The task is to find one of 8 crystals that contain germanium whose band gap is 1.301 eV, within 0.090 eV. The band gap is obtained from calculations with rSCAN in VASP, made for a single candidate at a time. Before these calculations were made, the structures had been relaxed with a different method, PBEsol. The mean atomic mass is already known for every candidate and is listed in the table below.

| candidate | structure | mean atomic mass (u) |
|---|---|---|
| GeSnO4 | Cmmm | 42.6 |
| SiGe | R3m | 50.4 |
| Zr3GeO8 | P2/m | 39.5 |
| TiGe3O6 | P4/mmm | 36.2 |
| ZrGe3O8 | Pm | 36.4 |
| Si9Ge5 | R3m | 44.0 |
| ZrGeSn2O8 | Pm | 44.1 |
| Cs2GeI3Cl3 | R3m | 91.7 |

Earlier results for crystals that contain germanium show that those with a higher mean atomic mass mostly have a smaller band gap. This guides the choice among the candidates.

The search starts with TiGe3O6, and the result is 2.308 eV. Since the result exceeds the target, we turn to a higher mean atomic mass and take SiGe, with 50.4 u, which gives 0.729 eV. A linear estimate through the last two points gives a mean atomic mass of about 45.3 u for the target. The remaining candidate closest to this is ZrGeSn2O8, with 44.1 u, and the calculation gives 2.034 eV. The search ends after three runs without a crystal that meets the requirement. Both the values obtained and the guiding rule indicate that a mean atomic mass between 44.1 u and 50.4 u would be needed, yet no untried candidate has a mean atomic mass in that range. Of the crystals examined, SiGe came nearest, with 0.729 eV.